Calculations with PBE, carried out in ABINIT 10.8.3, were used to determine the strain along [11-20] under uniaxial stress at which the minimum direct gap of Ga2InN3 (P-3m1) equals 1.055 eV within 0.005 eV. Calculations are available only at the following settings: -2, -1, 0, +1 and +2 %.

The run at +1 %, the first of the series, gives 1.020 eV.
The result lies below the target. To establish the direction, a second calculation is performed at +2 %, which yields 0.983 eV.
On a straight line through the last two results, the target lies at approximately +0.1 %. At 0 %, the closest available setting, the value is 1.057 eV.
The result is close enough to 1.055 eV, so no further runs are needed. The search took three runs.